For NaCNO (R3m), which biaxial strain in the (0001) plane gives a mean nearest-neighbour distance of 1.521 Å, to within 0.001 Å? Calculations with PBEsol, run in SIESTA, will tell us. The runs are restricted to -1.5, -0.75, 0, +0.75 and +1.5 %, and no other settings can be used.

Starting at −0.75 %, we obtain 1.523 Å. At this stage the value is too high. We know that stretching a crystal usually moves its atoms apart, so we move to −1.5 % and obtain 1.521 Å. This result is close enough to the target, so no further runs are needed.